At which biaxial strain in the (110) plane does the density of NiSi2 (fluorite) reach 4.89 g/cm³, within 0.01 g/cm³? I answer this with r2SCAN calculations in the unnamed code. You can choose among 0, +0.75, +1.5 and +2.25 %, since these are the settings at which runs can be done.

I begin with +2.25 %, which yields 4.76 g/cm³.
The current result is too low. I use the fact that stretching a crystal usually lowers its density to choose the side, and run +1.5 %. The result is 4.80 g/cm³.
According to a linear estimate from the last two runs, about -0.19 % should hit the target. The nearest available choice is 0 %. It yields 4.89 g/cm³.
This is within the tolerance of the target, so I stop here after three runs.